For SiO2 (I4_1/amd) I look for the strain along [001] under uniaxial stress that brings the transverse strain to 0.548 % within 0.060 %. The runs are BKS calculations done in LAMMPS. Calculations can be done at -2, -1, +1 and +2 % and at no other settings.

I start at −1 % and obtain 0.289 %. With the value too low at this point, I use the fact that a crystal that is stretched in one direction usually shrinks across it. Accordingly I run −2 % next, which gives 0.573 %. The result falls inside the tolerance, and I stop the search at this point.